The question considered here is at which biaxial strain in the (001) plane the mean nearest-neighbour distance of GaInTe2 (I222) reaches 2.912 Å, to within 0.001 Å. It is answered by calculations with PBE in Quantum ESPRESSO. Only the settings -0.8, 0, +0.8 and +1.6 % are accessible to calculation.

The search begins at -0.8 %, where the value obtained is 2.902 Å. The value obtained so far is too low. Since stretching a crystal usually moves its atoms apart, the next run is made at 0 %, which gives 2.912 Å. The result is thus close enough to the target, and the search is complete after two runs.